**Minimum optical phonon frequency of ZnCdSe2 (P3m1) as a function of pressure**

At what pressure does the minimum optical phonon frequency of ZnCdSe2 (P3m1) reach 73.59 cm⁻¹, within 0.60 cm⁻¹? Calculations with Stillinger-Weber in LAMMPS answer this. The choice of settings is fixed. Calculations can be done at 0, 2, 4 and 6 GPa, and at no other values.

First try: 4 GPa. This gives 80.84 cm⁻¹.

The result is too high. One run says nothing about direction. So 6 GPa is tried. The result is 85.25 cm⁻¹.

A straight line through the last two runs reaches the target near 0.7 GPa. The closest available setting is 0 GPa. It gives 73.71 cm⁻¹.

The result matches 73.59 cm⁻¹ within the tolerance. We stop here.

For reference, every run is listed below in sequence.

```json
[
  {"pressure (GPa)": 4, "min. optical phonon at Γ (cm⁻¹)": 80.84},
  {"pressure (GPa)": 6, "min. optical phonon at Γ (cm⁻¹)": 85.25},
  {"pressure (GPa)": 0, "min. optical phonon at Γ (cm⁻¹)": 73.71}
]
```